### Locating a target longitudinal speed of sound within crystals that contain indium

Using UPET and PET-OMAD-S, the longitudinal speed of sound is calculated for candidates from a set of 9 crystals that contain indium, one at a time, until a value within 0.040 km/s of 4.981 km/s is found. The candidates and their volume per atom, as obtained in earlier calculations:

| candidate | structure | volume per atom (Å³) |
|---|---|---|
| AlIn2Sb2N | I-4m2 | 25.236 |
| YAl2InAs4 | P4/mmm | 21.133 |
| In2AsP | Ima2 | 26.779 |
| YSc4InN6 | Cm | 11.899 |
| In7BAs8 | Pmm2 | 26.129 |
| In2CuAgSe4 | I-4 | 25.649 |
| Ga2InSbAs2 | I-4m2 | 26.447 |
| Al2GaIn2Sb4As | C2 | 29.728 |
| AlIn2As3 | P3m1 | 26.390 |

In earlier results for crystals that contain indium, crystals with a larger volume per atom mostly had a lower longitudinal speed of sound, and this is used to direct the search.

Run 1, Ga2InSbAs2: 4.086 km/s. To raise the result, YAl2InAs4 is chosen, whose volume per atom is smaller (21.133 Å³). Its value is 4.723 km/s. Since the value falls short of the target, the search moves to a smaller volume per atom. YSc4InN6, at 11.899 Å³, gives 8.086 km/s. The search ends here without a candidate. According to the rule that guided it and the values computed so far, the wanted crystal would have a volume per atom from 11.899 Å³ to 21.133 Å³, and none of the candidates not yet computed lies in that interval. Of the crystals computed, YAl2InAs4 came closest, at 4.723 km/s.